**Finding the strain along [0001] under uniaxial stress that gives a target maximum zone-centre phonon frequency without LO shift for MgSiO3 (R-3)**

Calculations with PBEsol in VASP were used to find the strain along [0001] under uniaxial stress at which the maximum zone-centre phonon frequency without LO shift of MgSiO3 (R-3) is 768.6 cm⁻¹, within 1.0 cm⁻¹. The setting can only take the values -2, -1, 0, +1 and +2 %.

The initial calculation at 0 % gives 776.1 cm⁻¹. That is too high, and one run does not show which direction helps, so I ran -1 % as well: 783.6 cm⁻¹. A straight line through the last two runs hits the target at about +1.0 %. The nearest available setting is +1 %, which gives 768.8 cm⁻¹. This meets the target within the tolerance. Total: three runs.

Below is the complete record of runs, in chronological order.

```json
[
  {"strain (%)": 0, "max. phonon at Γ, no LO shift (cm⁻¹)": 776.1},
  {"strain (%)": -1, "max. phonon at Γ, no LO shift (cm⁻¹)": 783.6},
  {"strain (%)": 1, "max. phonon at Γ, no LO shift (cm⁻¹)": 768.8}
]
```